## Finding the pressure that gives HgCdSe2 (P3m1) a chosen lattice parameter a

Which pressure gives HgCdSe2 (P3m1) a lattice parameter a of 4.35 Å within 0.01 Å? Runs with PBE in VASP 6.6.1 answer this. The available settings are limited to 0, 1, 2, 3 and 4 GPa.

Run 1 at 3 GPa: 4.32 Å.

As pressure usually shortens the lattice parameters, a value that is too low points to 1 GPa. That run gives 4.38 Å.

A straight line through the last two results points to about 2.0 GPa. The nearest setting, 2 GPa, gives 4.35 Å.

That matches 4.35 Å within tolerance, and the search stops here, after three runs.